**Finding a crystal with the right maximum zone-centre phonon frequency without LO shift among crystals of space group Cmmm that contain germanium**

The task is to pick, from 13 crystals of space group Cmmm that contain germanium, the one whose maximum zone-centre phonon frequency without LO shift is 359.8 cm⁻¹ within 20.0 cm⁻¹. We work through the candidates one by one, using PBEsol in the unnamed plane-wave code.

The following table collects the bulk modulus of each candidate from earlier calculations.

```
candidate     bulk modulus (GPa)
Ta2SiGe                   183.56
TaWSi2Ge2                 194.53
W2Si3Ge                   222.06
Mo2SiGe                   199.83
GeSnO4                    210.68
Zr3GeO8                   212.08
Pd2Ru3Si3Ge2              218.72
NbWSi2Ge2                 190.13
HfGeO4                    224.58
WMoSi2Ge2                 205.44
ZrGeO4                    217.87
SiGeSn2O8                 225.74
SiGeO4                    261.75
```

For crystals of space group Cmmm that contain germanium, earlier results suggest that a higher bulk modulus usually goes with a higher maximum zone-centre phonon frequency without LO shift. This helps us decide which candidate to try. The first candidate is ZrGeO4, and its maximum zone-centre phonon frequency without LO shift comes out as 780.9 cm⁻¹. To bring the value down toward the target, we try NbWSi2Ge2, with a lower bulk modulus of 190.13 GPa. The result is 363.1 cm⁻¹. This lies within the tolerance, so the search ends with this crystal.